## Search over biaxial strain in the (001) plane for a target volume per atom in SnO2 (rutile)

Goal: find the biaxial strain in the (001) plane at which the volume per atom of SnO2 (rutile) reaches 12.767 Å³, within 0.030 Å³. Calculations with PBE in VASP 6.6.1 are used to answer this. Only -1, 0, +1 and +2 % are available as settings for the runs.

The search starts at 0 %, which gives 12.617 Å³. With the value too low and the fact that stretching a crystal usually gives it more volume, +2 % is the next setting to run. It yields 12.964 Å³. The target should fall at about +0.9 %, going by a straight line through the last two runs. +1 % is the nearest available choice and gives 12.787 Å³. Close enough to 12.767 Å³. Done after three runs.